This study seeks the pressure that brings the density of states near the Fermi level of ReMoSe3S (P3m1) to 0.512 states/eV per atom, within 0.005 states/eV per atom, by means of SCAN calculations with VASP. The geometries used here were obtained from an earlier relaxation with PBE+D3(BJ). The set of settings at which runs were possible comprises 0, 1, 2 and 4 GPa and no others.

We begin at 2 GPa, which gives 0.479 states/eV per atom. Because the value is too low and one run alone does not reveal which way to proceed, a second calculation at 4 GPa is carried out. It returns 0.435 states/eV per atom.

The direction proved wrong. A run at 1 GPa, on the opposite side, gives 0.509 states/eV per atom. This value lies within the tolerance, and the search therefore ends after three runs.

The runs described above are listed below in the order in which they were carried out.

```
pressure (GPa)  DOS within 0.2 eV of the Fermi level (states/eV per atom)
2                                                                   0.479
4                                                                   0.435
1                                                                   0.509
```